Using r2SCAN in the unnamed plane-wave code, we searched for the biaxial strain in the (010) plane giving a density of 3.72 g/cm³ for SnO2 (C222_1), to within 0.01 g/cm³. The search was limited to the settings for which runs were possible, namely -1.5, -0.75, 0, +0.75 and +1.5 %.

At 0 %, the first result was 3.67 g/cm³. −0.75 % came next and gave 3.69 g/cm³. It was chosen because the value had been too low and stretching a crystal usually lowers its density. From a straight line through the last two points, the target lay at about −1.88 %. The run at −1.5 %, the nearest setting, gave 3.72 g/cm³. This was within the tolerance, and the search ended after three runs.

The runs are listed below in the order in which they were done.

```
strain (%),density (g/cm³)
0,3.67
-0.75,3.69
-1.5,3.72
```